Objective: find the pressure at which the density of LiMnO2 (Pmmn) reaches 4.32 g/cm³ within 0.01 g/cm³. Each run is a PBE calculation in VASP 6.6.1. Runs are available only at the following settings: 0, 2, 4 and 6 GPa.

Run 1, at 0 GPa: 4.14 g/cm³. The current result is too low. It is known that pressure raises the density. Accordingly, 4 GPa is chosen next. Result: 4.31 g/cm³. The result agrees with the target of 4.32 g/cm³ within the tolerance. The search is complete after two runs.